The aim of this search is to identify, among 11 crystals that contain arsenic, one whose maximum zone-centre phonon frequency without LO shift equals 636 cm⁻¹ to within 8 cm⁻¹. Each candidate was calculated individually with VASP 6.6.1 at the PBE level.

The volume per atom of each candidate, as known from earlier calculations, is listed in the table below.

| candidate | structure | volume per atom (Å³) |
|---|---|---|
| Ga2In3As2P3 | Imm2 | 25.3 |
| CeAg2As2 | P-3m1 | 22.4 |
| BaMg2As2 | P-3m1 | 27.5 |
| Al2AsP | Pm | 22.1 |
| In2AsN | R3m | 22.2 |
| Al2GaAsN2 | P2_1 | 14.2 |
| AlSb3As4 | Pmm2 | 25.3 |
| Al4As3P | I-42m | 22.8 |
| TaNbAsP | Imm2 | 16.8 |
| AlGa3Sb2As2 | Cm | 27.0 |
| Al4AsP3 | P-43m | 21.5 |

The choice of the next candidate draws on earlier results for crystals that contain arsenic, in which a larger volume per atom was mostly accompanied by a lower maximum zone-centre phonon frequency without LO shift.

The first calculation, for AlSb3As4, yields a maximum zone-centre phonon frequency without LO shift of 284 cm⁻¹. The result is under the target, so we moved to Al2GaAsN2, a crystal with a smaller volume per atom (14.2 Å³). Its value is 639 cm⁻¹. This crystal is therefore the one sought, and the search ends here.